Task: find the thickness of a hydrogen-capped film with (110) faces that gave SiC (zinc blende) a band gap of 2.343 eV, to within 0.030 eV. The calculations were done with PBEsol in VASP 6.6.1. Calculations were limited to the settings 4.6, 6.2, 7.7 and 9.3 Å.

Starting at 7.7 Å, we found 1.929 eV. The value was too low. Since one run could not tell us the direction, we tried 9.3 Å next and obtained 1.901 eV.

The result had moved away from the target, so 4.6 Å, on the opposite side, was tried next, with 2.546 eV as the result. With the target between the values at 4.6 Å and 7.7 Å, the next setting was 6.2 Å, in between. It gave 2.334 eV. The result was close enough to 2.343 eV, within the tolerance, and the search stopped here.

The following table summarises the runs in the order in which they were done.

| thickness (Å) | band gap (eV) |
|---|---|
| 7.7 | 1.929 |
| 9.3 | 1.901 |
| 4.6 | 2.546 |
| 6.2 | 2.334 |